The question is at which strain along [1-100] under uniaxial stress the density of TiMo2Si2C5 (R3m) reaches 4.944 g/cm³, within 0.006 g/cm³. This can be answered with calculations using PBE in VASP 6.6.1. Runs can be set up at 0, +1.5, +3 and +4.5 %, but not at any setting other than these.

The first run, at 0 %, gives 4.959 g/cm³.

Here it helps to recall that stretching a crystal usually lowers its density. The value is currently too high, so the next run uses +1.5 % and gives 4.927 g/cm³.

No setting hits the target. The target of 4.944 g/cm³ lies between the results for 0 % and +1.5 %, which are neighbouring settings, but neither result is within tolerance. The closest is 0 %, with 4.959 g/cm³. A straight line between the two results reaches the target at about +0.7 %.